To find which of 15 crystals that contain aluminium has a maximum zone-centre phonon frequency without LO shift of 369.24 cm⁻¹ within 20.00 cm⁻¹, calculations with SevenNet-l3i5 in SevenNet 0.13.0 were carried out candidate by candidate. The candidates are listed below together with their volume per atom, as determined in earlier calculations.

| candidate | volume per atom (Å³) |
|---|---|
| Sc2AlInN4 (Cmmm) | 11.148 |
| HfAl2CN2 (I4/mmm) | 10.200 |
| YSc2AlO6 (P-6m2) | 12.588 |
| Al2Cu3Ag3 (R-3m) | 14.973 |
| LaAlO3 (P3m1) | 13.781 |
| TaAl2 (P6/mmm) | 16.107 |
| Al2SiGeO7 (Cm) | 10.747 |
| YScAl2O6 (Imm2) | 10.119 |
| AlNi5As (P4/mmm) | 12.310 |
| Al2In4As3N3 (Cm) | 19.813 |
| ScAlInN3 (C2/m) | 11.202 |
| Al7Co4Pt (Pmmm) | 15.061 |
| LaAlSe3 (P6_3/mmc) | 28.218 |
| NbAlO4 (P2_1/c) | 9.661 |
| Al3As2P (P3m1) | 22.476 |

The selection was guided by earlier results for crystals that contain aluminium, in which a larger volume per atom is mostly accompanied by a lower maximum zone-centre phonon frequency without LO shift.

The search was begun with NbAlO4, for which 767.11 cm⁻¹ was obtained. Too high a result led to the choice of a crystal with a larger volume per atom, namely Al2In4As3N3 (19.813 Å³), which yielded 591.82 cm⁻¹. This result is too high, so a candidate with a larger volume per atom was taken next: Al3As2P, with a volume per atom of 22.476 Å³. It gave 415.11 cm⁻¹. As the value exceeded the target, LaAlSe3, whose volume per atom is larger at 28.218 Å³, was calculated next and gave 357.17 cm⁻¹. This crystal is thus the one that was looked for, and no further candidates were calculated.